For Bi2TeSe2 (R-3m), the biaxial strain in the (11-20) plane is varied until the density is within 0.020 g/cm³ of 7.409 g/cm³. The runs use r2SCAN+D3(BJ) in VASP. The available settings are limited to 0, +1.5, +3 and +4.5 %.

At +4.5 %, the first calculation gives 7.085 g/cm³.

The value so far is too low. Since stretching a crystal usually lowers its density, the next setting is +3 %, which gives 7.250 g/cm³.

A linear estimate based on the last two runs gives roughly +1.6 %. The next run uses +1.5 %, nearest to that, and yields 7.415 g/cm³.

This meets the target within the tolerance. The search ends after three runs.